Matching a wanted elastic constant C44 within crystals that contain carbon

The aim here is to find, among 10 crystals that contain carbon, one with an elastic constant C44 of 142.3 GPa to within 5.0 GPa. Each candidate gets its own PET-MAD-S 1.6 calculation in UPET, one after the other.

From previous calculations we know the formation energy for every candidate. Here they are:

| candidate | structure | formation energy (eV/atom) |
|---|---|---|
| Hf4BC3 | Pm-3m | −0.9438 |
| Si4SnPbC4 | P3m1 | 0.2821 |
| Hf2TaNbC4 | P4/mmm | −0.9243 |
| MgSnTeC | R3m | 0.4585 |
| Zr4HgGeC2 | P-6m2 | −0.8378 |
| NbC | zinc blende | −0.1362 |
| Ge3C | P3m1 | 0.5602 |
| NbMoSiC | R3m | −0.3053 |
| TiTaNbC3 | P3m1 | −0.8557 |
| HfNbCN | P3m1 | −1.2535 |

Earlier results for crystals that contain carbon show that those with a higher formation energy mostly have a lower elastic constant C44. We use this to guide the choice.

The first candidate is NbC, and it gives 74.7 GPa.

Too low. Going to a lower formation energy, we tried Zr4HgGeC2 (−0.8378 eV/atom) and got 53.2 GPa.

With Zr4HgGeC2, the value went the wrong way. So the formation energy is only part of the picture, and we continue. To bring the value up to the target, we chose a crystal with a lower formation energy, namely HfNbCN at −1.2535 eV/atom. The result is 142.2 GPa.

That matches the target of 142.3 GPa, so this crystal is our answer and the search is done.